## Which of the crystals of space group P3m1 has the target band gap?

Among 14 crystals of space group P3m1, we want one whose band gap comes to 0.9 eV, within 0.1 eV. Calculations run one candidate at a time with HSE06@PBE in GPAW. All calculations start from structures relaxed with r2SCAN.

Below is the mean atomic mass for all candidates, known before the search starts.

| candidate | mean atomic mass (u) |
|---|---|
| Ga3InN4 | 48 |
| Cd5PbSe3S3 | 92 |
| Al3In5N8 | 48 |
| Zn5PbSe6 | 84 |
| Zn5PbS6 | 61 |
| Al2InBN4 | 29 |
| SiC5 | 15 |
| LuYO3 | 62 |
| Cd2PI | 96 |
| Zn2Hg2SeS3 | 88 |
| YAlAs2 | 66 |
| Al2SbAs | 63 |
| Mg6TeSe3S2 | 48 |
| Zn5PbTe6 | 108 |

In earlier results for crystals of space group P3m1, the ones whose mean atomic mass is higher mostly have a band gap that is smaller, so the mean atomic mass is a useful guide here. We start with Al2SbAs, which gives a band gap of 1.1 eV. The result is too high, so the next mean atomic mass should be higher. YAlAs2 has 66 u. It gives 1.5 eV. The step to YAlAs2 went against expectations and away from the target. The mean atomic mass alone does not decide the outcome, and we continue from here. Being too high, this points towards a higher mean atomic mass. The candidate Zn5PbSe6, with a mean atomic mass of 84 u, gives 1.3 eV. The value lies above the target, and Cd2PI, whose mean atomic mass of 96 u is higher, is tried next. The result is 0.8 eV. This crystal meets the requirement, which finishes the search after four runs.